Screening of crystals of space group R-3m by shear modulus

From a set of 12 crystals of space group R-3m, a crystal with a shear modulus of 171.40 GPa, allowing a deviation of 5.00 GPa, is to be found. Each candidate is calculated individually in UPET at the PET-MAD-S 1.6 level.

Below, each candidate is listed with its volume per atom from earlier calculations.

```
candidate,volume per atom (Å³)
GaBiN2,12.779
Zr2SeC,16.552
HgGeTe2,27.563
Ta6NbC7,11.132
TiNb4C2N3,10.832
Zr5Al2C3,16.570
KNaI2,38.320
TiTaSi2,16.474
HfNb4C2N3,11.231
PtSnO2,14.428
ScAlN2,9.745
ZrNb4C2N3,11.359
```

In earlier results for crystals of space group R-3m, the shear modulus is mostly lower when the volume per atom is larger. The selection of candidates is based on this.

1. For KNaI2, the first candidate, the calculated shear modulus is 8.62 GPa.
2. The last result falls short of the target. A candidate with a smaller volume per atom is therefore calculated: ZrNb4C2N3 (11.359 Å³), which yields 122.81 GPa.
3. This result is below the target, so a crystal with a smaller volume per atom is taken next: ScAlN2, whose volume per atom is 9.745 Å³. It gives 172.13 GPa.

This is within the tolerance around the target of 171.40 GPa, so this crystal is the one sought. The search is ended after three runs.